Finding the thickness of a film with (100) faces that gives SiO2 (rutile) a target ionisation energy

Runs with RPBE+D3 in VASP 6.6.1 are used to find the thickness of a film with (100) faces at which the ionisation energy of SiO2 (rutile) equals 8.491 eV within 0.010 eV. A relaxation with PBEsol preceded these calculations and fixed the structures. Calculations are available only at the following settings: 4.2, 6.3, 8.4 and 10.5 Å.

At 8.4 Å, the result is 8.544 eV. This is too high, and one run does not show which way to go. A second run at 6.3 Å gives 8.606 eV.

Reversing direction, the run at 10.5 Å gives 8.485 eV. The search is complete, since the result now meets the target of 8.491 eV within the tolerance. It used three runs.